## Finding a prescribed longitudinal speed of sound within crystals of space group P2/m

Which of 14 crystals of space group P2/m has a longitudinal speed of sound of 4.2 km/s, to within 0.1 km/s? To answer this, the longitudinal speed of sound is calculated for one candidate at a time, with EAM in LAMMPS. The candidates, with their known mean atomic mass, are listed in the following table.

| candidate | mean atomic mass (u) |
|---|---|
| CoPd2Pt | 117 |
| TaW2Mo | 161 |
| TiTa2W3 | 160 |
| FeNi2 | 58 |
| Co3Ni4Ag | 65 |
| Co2NiCu | 60 |
| WMo3 | 118 |
| Ni2CuAu5 | 146 |
| Fe2CoPd | 69 |
| CoNi2Pt3 | 127 |
| Co2AgPd | 83 |
| Ta7W | 181 |
| Ni2AgAu | 106 |
| Fe7Co5Ni2 | 57 |

The choice is guided by earlier results for crystals of space group P2/m, in which those with a higher mean atomic mass mostly have a lower longitudinal speed of sound.

We start with TaW2Mo. Its longitudinal speed of sound is 5.1 km/s. That is too high, so the next candidate is a crystal with a higher mean atomic mass: Ta7W, whose mean atomic mass is 181 u. It gives 4.2 km/s. This is the crystal that was sought, so the search stops after two runs.